Which of 9 crystals of space group C222_1 that contain oxygen has a band gap within 0.100 eV of 5.606 eV? Candidates are calculated one by one with PBEsol in the unnamed plane-wave code.

The following values of the mean nearest-neighbour distance come from earlier calculations on the candidates.

| candidate | mean nearest-neighbour distance (Å) |
|---|---|
| SiO2 | 1.61 |
| SnO2 | 1.94 |
| SnSiO4 | 1.69 |
| GaPO4 | 1.59 |
| AlPO4 | 1.57 |
| SiGeO4 | 1.65 |
| NaLiAl2O4 | 1.85 |
| GeO2 | 1.74 |
| SiCO4 | 1.42 |

The candidates are crystals of space group C222_1 that contain oxygen. For such crystals of space group C222_1 that contain oxygen, earlier results link a larger mean nearest-neighbour distance with a smaller band gap in most cases. The choice relies on this link.

1. Starting with GeO2, the result is 3.424 eV.
2. Since the value is below the target, a crystal with a smaller mean nearest-neighbour distance is chosen next. This is SiCO4 (1.42 Å), which gives 6.464 eV.
3. Joining the two most recent results by a straight line indicates a mean nearest-neighbour distance of about 1.51 Å. Among those left, AlPO4 (1.57 Å) lies nearest and gives 5.540 eV.

The value falls inside the tolerance. This is the crystal the search was for.